# Density across crystals of space group C2/m: progress toward a match

We set out to find which of 11 crystals of space group C2/m has a density of 8.6 g/cm³, within 0.2 g/cm³, calculating the density with PBEsol in GPAW for one candidate at a time. The following table lists the candidates together with their mean atomic mass, known in advance.

| candidate | mean atomic mass (u) |
|---|---|
| Zr4CuAg | 89.39 |
| Ca3MnO4 | 29.90 |
| Cs4NiPdSb4 | 118.38 |
| V3S4 | 40.15 |
| TiNbGa6 | 69.89 |
| Ti2W3Si4 | 84.40 |
| Ti6C5 | 31.57 |
| BiAs | 141.95 |
| Na6LiAgS4 | 31.75 |
| CsRbCu2S4 | 59.21 |
| LaAgW2O8 | 61.87 |

Since earlier work on crystals of space group C2/m found that a higher mean atomic mass usually accompanies a higher density, the candidates were chosen with this in mind.

1. We began with V3S4 and obtained a density of 4.5 g/cm³.
2. As that fell short of the target, Zr4CuAg followed, a crystal with a higher mean atomic mass (89.39 u), and it gave 7.6 g/cm³.
3. From a linear estimate based on the last two results we expected the target near a mean atomic mass of 105.27 u, so we took Cs4NiPdSb4, the closest remaining candidate at 118.38 u, and obtained 5.3 g/cm³.
4. Contrary to the trend we had relied on, Cs4NiPdSb4 moved the result away from the target, which tells us that more than the mean atomic mass is at work. We went on with the search. Since the value lay below the target, the next candidate was BiAs, which has a higher mean atomic mass of 141.95 u, and its calculation returned 8.7 g/cm³.

That matches the target of 8.6 g/cm³, and the search was complete.